**Sheets that contain sulfur and their electron affinities: finding a match**

So here's the problem: of 14 sheets that contain sulfur, which one has an electron affinity of 4.74 eV, to within 0.05 eV? We'll compute the electron affinity one candidate at a time, with HSE06 in VASP. Before these calculations, the crystal structures had already been relaxed with PBEsol.

Each candidate's band gap is already known from earlier calculations, and the table shows them.

| candidate | band gap (eV) |
|---|---|
| Zr3SeS5 | 1.751 |
| ZrPtSn2S8 | 1.868 |
| Zr8TeSe3S12 | 1.167 |
| CdSnSb2S6 | 1.622 |
| Zr2TiS6 | 1.384 |
| Zr3Se2S4 | 1.444 |
| Ge3Sn3Se8S4 | 1.000 |
| Hf4Se3S5 | 1.540 |
| Zr2Sn2SeS7 | 1.030 |
| CrSBr | 2.013 |
| CdSnAs2S6 | 1.965 |
| ZrTiSnS6 | 1.593 |
| CdSnP2S6 | 2.586 |
| Hf3Se5S | 1.283 |

For sheets that contain sulfur, the band gap and the electron affinity have mostly moved in opposite directions in earlier results: a larger band gap, a smaller electron affinity. That tells us where to look next. First we calculate Zr2Sn2SeS7. The result is 6.05 eV. Too high. We go to a larger band gap and take CrSBr, whose band gap is 2.013 eV. That gives 4.90 eV. Since that's too high, we look for a larger band gap. For CdSnP2S6 the band gap is 2.586 eV, and the result is 3.46 eV. Think of it as an interval on the number line, from 2.013 eV to 2.586 eV. That's where the band gap ought to be, given the results and the rule behind the search. Every untried candidate lies outside it. The nearest point we actually reached is CrSBr, at 4.90 eV, so the search ends there.